Problem: at which thickness of a film with (11-20) faces does the density of states near the Fermi level of CoPtO2 (R-3m) reach 0.577 states/eV per atom, to within 0.010 states/eV per atom? We answer this with PBE calculations in VASP. Keep in mind that calculations are available only at 4.3, 5.7, 7.1 and 8.6 Å, so the answer has to be one of these settings.

The first run, at 4.3 Å, gives 0.901 states/eV per atom. Result of the first run, at an extreme setting: too high. Settings on one side are therefore excluded, and 5.7 Å is run next. It gives 0.639 states/eV per atom. Not far enough yet. A run further along, at 8.6 Å, yields 0.558 states/eV per atom. The results at 5.7 Å and 8.6 Å lie on either side of the target. A run at 7.1 Å, between the two, gives 0.582 states/eV per atom. That is close enough to the target of 0.577 states/eV per atom, and the search ends after four runs.